Calculations at the HSE06+D3(BJ) level in VASP are used here to find, one by one, which of 12 crystals that contain arsenic has a minimum direct gap of 1.36 eV, within 0.09 eV. Before these calculations, all structures were relaxed with PBE. For all candidates the mean atomic mass is known in advance, as the table shows.

<table>
<tr><th>candidate</th><th>structure</th><th>mean atomic mass (u)</th></tr>
<tr><td>GaInAs2</td><td>P3m1</td><td>83.6</td></tr>
<tr><td>Mg2CdAsCl3</td><td>P4/mmm</td><td>48.9</td></tr>
<tr><td>Ga2InAs3</td><td>P6_3mc</td><td>79.8</td></tr>
<tr><td>Al3Ga3SbAs5</td><td>P3m1</td><td>65.5</td></tr>
<tr><td>AlInSbAs</td><td>Pmm2</td><td>84.6</td></tr>
<tr><td>Al5Sb3As2</td><td>I-4m2</td><td>65.0</td></tr>
<tr><td>AlAs</td><td>zinc blende</td><td>51.0</td></tr>
<tr><td>In4As3P</td><td>Cm</td><td>89.4</td></tr>
<tr><td>BAs</td><td>wurtzite</td><td>42.9</td></tr>
<tr><td>GaIn2AsP2</td><td>P3m1</td><td>72.7</td></tr>
<tr><td>AlInAsP</td><td>R3m</td><td>61.9</td></tr>
<tr><td>AlInSbAs</td><td>R3m</td><td>84.6</td></tr>
</table>

Guiding the choice is a rule from earlier results for crystals that contain arsenic: as mean atomic mass rises, minimum direct gap mostly falls.

The first candidate is Mg2CdAsCl3, with a minimum direct gap of 1.68 eV. Since the result is too high, AlAs is chosen next for its higher mean atomic mass of 51.0 u, and it gives 2.62 eV. That is further from the target than before, so the mean atomic mass of AlAs did not predict it well. The search continues. Since the result is above the target, GaIn2AsP2 is chosen next for its higher mean atomic mass of 72.7 u. Its result is 1.00 eV. Next, Al3Ga3SbAs5 is chosen, since its mean atomic mass of 65.5 u lies nearest to the 67.9 u given by a straight line through the last two results. It gives 0.50 eV. Against the rule of thumb, Al3Ga3SbAs5 lands further from the target, which shows that mean atomic mass alone does not decide. The search continues. Since the result is too low, AlInAsP is chosen next for its lower mean atomic mass of 61.9 u, and it gives 1.39 eV. This crystal is the one that was looked for, and the search ends here.